Which of 9 crystals of space group Imm2 that contain oxygen has a band gap of 4.230 eV, within 0.200 eV? The band gap is calculated for one candidate at a time with PBEsol in FLEUR.

The known mean atomic masses of the candidates are as follows.

<table>
<tr><th>candidate</th><th>mean atomic mass (u)</th></tr>
<tr><td>LaLuAl2O6</td><td>46.4</td></tr>
<tr><td>LaYAl2O6</td><td>37.8</td></tr>
<tr><td>Sr2Ca2Sb2O</td><td>73.6</td></tr>
<tr><td>MgZn2O3</td><td>33.8</td></tr>
<tr><td>NbIr2RuO8</td><td>58.9</td></tr>
<tr><td>NbRhIr2O8</td><td>59.0</td></tr>
<tr><td>MgAl2Ga2CdO8</td><td>32.7</td></tr>
<tr><td>NaLaZr2O6</td><td>44.0</td></tr>
<tr><td>Sr2Ca2Bi2O</td><td>98.5</td></tr>
</table>

In earlier results for crystals of space group Imm2 that contain oxygen, those with a higher mean atomic mass have mostly shown a smaller band gap. The search makes use of this. For NaLaZr2O6, the first candidate, the band gap comes out at 3.778 eV. The result falls short of the target. The next candidate is therefore LaYAl2O6, whose mean atomic mass is lower at 37.8 u, and it yields 4.104 eV. The result falls within the tolerance of the target, so this is the crystal being sought.